The strain along [0001] under uniaxial stress that gives AuSn (NiAs type) a chosen transverse strain

At what strain along [0001] under uniaxial stress does AuSn (NiAs type) have a transverse strain of 0.269 %, within 0.030 %? PET-MAD-S 1.6 runs in UPET are used to find out. Runs are possible only at -1, -0.5, +0.5 and +1 %.

Starting at -0.5 % yields 0.130 %. Current value: too low. It is known that a crystal that is stretched in one direction usually shrinks across it. Accordingly, -1 % comes next and gives 0.273 %. That is within the tolerance of the target, so the search ends. Between the runs, exactly 0.269 % would fall near -0.986 %.